At which pressure does the lattice parameter b of Hf3TiO8 (Pmmm) reach 4.9519 Å, to within 0.0020 Å? We answer this with PBEsol calculations in VASP 6.6.1. Only the settings 0, 1.5, 3 and 4.5 GPa are available for runs.

We start at 0 GPa and obtain 4.9659 Å. The current result is too high. We know that pressure usually shortens the lattice parameters, so we move to 3 GPa, and the value there is 4.9480 Å.

Since the target falls between the runs at 0 GPa and 3 GPa, the next run is at 1.5 GPa, in between. The result is 4.9568 Å. The target of 4.9519 Å lies between the results for 1.5 GPa and 3 GPa, which are neighbours among the available settings. Neither is within the tolerance, so the search ends without a match. 3 GPa comes closest, at 4.9480 Å, and linear interpolation puts the target near 2.3 GPa.